# Finding the shear strain between [001] and [110] that gives Mn2P (I4/mcm) a chosen mean nearest-neighbour distance

Our question: at what shear strain between [001] and [110] does the mean nearest-neighbour distance of Mn2P (I4/mcm) reach 2.2445 Å, within 0.0020 Å? We answer it with PBEsol calculations in the unnamed plane-wave code. We can only run the calculation at a fixed set of settings. These are 0, +1.2, +2.4 and +3.6 %.

Run one, at 0 %, gives 2.2636 Å. We started at the extreme setting. The value was too high. So we can only move in one direction, and +1.2 % comes next. It gives 2.2554 Å. A linear estimate gives about +2.8 %. We pick +2.4 %, the closest available setting. The run gives 2.2473 Å. The last step went the right way, but not far enough. So we go further, to +3.6 %. It gives 2.2394 Å. So the available settings are not fine enough. The target of 2.2445 Å falls between the results for +2.4 % and +3.6 %, two neighbours, and both miss. The closer result is for +2.4 %: 2.2473 Å. A linear estimate places the target at about +2.8 %.